The question addressed here is which biaxial strain in the (100) plane brings the band gap of Sr2TaInO6 (C2/m) to 5.35 eV, to within 0.02 eV, and it is answered by a series of HSE06@PBE calculations with GPAW. Before these calculations, the crystal structures had been relaxed with PBE. Within the present set of calculations, the setting can take only the values 0, +1, +2 and +3 %, and values in between are not accessible.

A first calculation at +2 % gives a value of 5.40 eV. This value is too high, and since a single run does not show which way to go, a second run is made at 0 %. It gives 5.64 eV.

The last step went the wrong way, so the next run is made on the other side, at +3 %, and gives 5.28 eV. The target of 5.35 eV is bracketed by the results for +2 % and +3 %, two neighbouring settings, but both remain outside the tolerance. Of the two, +2 % comes closest with 5.40 eV. Linear interpolation suggests that the target would be met at about +2.4 %.